Picking out one of the crystals of four elements with a given longitudinal speed of sound

Among 13 crystals of four elements, which one has a longitudinal speed of sound of 4.24 km/s, within 0.10 km/s? We calculate the longitudinal speed of sound one candidate at a time with PET-OMAD-S in UPET. To start with, this is the mean nearest-neighbour distance of each candidate from earlier calculations:

| candidate | mean nearest-neighbour distance (Å) |
|---|---|
| HfZnCu2S4 (I-4) | 2.2991 |
| AlGaSbAs (C2/m) | 2.7128 |
| CaGaGeH (P3m1) | 2.0803 |
| Ga3In2AsN6 (P3m1) | 1.9917 |
| Sc6AlInN8 (P-42m) | 2.0435 |
| Zn4TeSe2S (Amm2) | 2.4046 |
| HfTiTaN3 (P-3m1) | 2.1679 |
| MgHg2SeS2 (I-4m2) | 2.5171 |
| Zr3HfAlN3 (P-6m2) | 2.3342 |
| BeCd2Te2S (I-4m2) | 2.5025 |
| Al6AsP2N3 (P31m) | 2.0353 |
| GaIn2AsP2 (I-4m2) | 2.4832 |
| Mg5TeSe3S (Cm) | 2.6352 |

For crystals of four elements, earlier results show that the mean nearest-neighbour distance and the longitudinal speed of sound mostly move in opposite directions, with a larger mean nearest-neighbour distance going along with a lower longitudinal speed of sound, and that guides the search.

The first candidate is Sc6AlInN8, with a longitudinal speed of sound of 7.29 km/s. The value lies above the target. A crystal with a larger mean nearest-neighbour distance should help, so Mg5TeSe3S (2.6352 Å) is next, giving 5.23 km/s. We're above the target, so we pick AlGaSbAs, whose mean nearest-neighbour distance of 2.7128 Å is larger. That gives 4.29 km/s. That matches the target of 4.24 km/s, so this is the crystal the search was after.